Finding the biaxial strain in the (0001) plane that gives MoTe2 (P6_3/mmc) a chosen volume per atom

I wanted to know at which biaxial strain in the (0001) plane the volume per atom of MoTe2 (P6_3/mmc) reaches 25.1 Å³, within 0.1 Å³. I answered this with calculations using LDA in CP2K. Calculations are possible at -2, -1, 0, +1 and +2 % only, and at no other setting.

The first run, at +2 %, gives 25.5 Å³. The current value is too high. From physics, stretching a crystal usually gives it more volume. The next setting is therefore 0 %, and there the value is 24.8 Å³. A straight line through the last two runs reaches the target at about +0.9 %. The nearest setting available is +1 %, which gives 25.1 Å³. I accepted this value, since it lies within the tolerance, and made no further runs.

For reference, I give every run in the table below, in the order of calculation.

\begin{tabular}{lr}
\hline
strain (\%) & volume per atom (Å³) \\
\hline
2 & 25.5 \\
0 & 24.8 \\
1 & 25.1 \\
\hline
\end{tabular}